The question is which share of La replaced by Y gives La3NbO7 (Cmcm) an effective hole mass of 2.00 mₑ, to within 0.01 mₑ. I answered it with PBEsol calculations in Quantum ESPRESSO. Geometries come from an earlier relaxation with PBE. Runs are only available at 33.3, 66.7, 83.3 and 100 %.

First run at 33.3 %, result 1.73 mₑ. 83.3 % comes next, because the first run sat at the limit of the settings and fell short, leaving only one side. It gives 1.96 mₑ. That moved the right way but too little. At 100 % I get 2.00 mₑ. That is close enough, so the search stops after three runs.